Our task is to find, among 12 films that contain silicon, a crystal with a density of states near the Fermi level of 0.47 states/eV per atom, within 0.02 states/eV per atom. Each candidate is calculated in turn with PBE, using GPAW.

The table below gives the mean nearest-neighbour distance of every candidate, taken from earlier calculations.

```
candidate        crystal structure                     film  mean nearest-neighbour distance (Å)
TaSiAs(100)                 P4/nmm                    8.8 Å                                 2.59
TiNbSi2(100)                  Immm                    7.2 Å                                 2.58
NiPdSiGe(100)               Pmn2_1                    5.1 Å                                 2.33
TiSi(001)                     Pnma                   12.5 Å                                 2.47
ZrHfSi4(100)                  Pmma                    3.7 Å                                 2.50
TiNiSi4(11-20)                R-3m                    3.7 Å                                 2.32
WSiC2(11-20)                  P3m1                    4.7 Å                                 1.88
TiSiGe(001)                   C2/c                    6.5 Å                                 2.58
Si3Ge2C(100)                 I-4m2                    5.5 Å                                 2.18
HfTi2TaSi4(010)                  –  10 Å, Ta at the surface                                 2.51
NbSi2(0001)                 P6_422                    8.8 Å                                 2.58
SiC(010)                        Cm                    5.6 Å                                 1.69
```

For films that contain silicon, earlier results suggest that the mean nearest-neighbour distance and the density of states near the Fermi level tend to rise together: a larger mean nearest-neighbour distance mostly comes with a higher density of states near the Fermi level. This helps us choose among the candidates.

Beginning with TiSi(001), we find a density of states near the Fermi level of 0.80 states/eV per atom. This is too high, so a crystal with a smaller mean nearest-neighbour distance is chosen next: WSiC2(11-20), with a mean nearest-neighbour distance of 1.88 Å. It gives 0.43 states/eV per atom. To raise the result, a candidate with a larger mean nearest-neighbour distance is selected: Si3Ge2C(100) (2.18 Å), giving 0.44 states/eV per atom. Since the value is too low, the search turns to a larger mean nearest-neighbour distance, choosing TiNiSi4(11-20) (2.32 Å). It gives 0.52 states/eV per atom. At this point the search can go no further. The rule we have followed, together with what the calculations have shown, puts the mean nearest-neighbour distance of the wanted crystal somewhere between 2.18 Å and 2.32 Å, yet none of the remaining candidates lies there. Of everything computed in the four runs, the value for Si3Ge2C(100) came closest, at 0.44 states/eV per atom.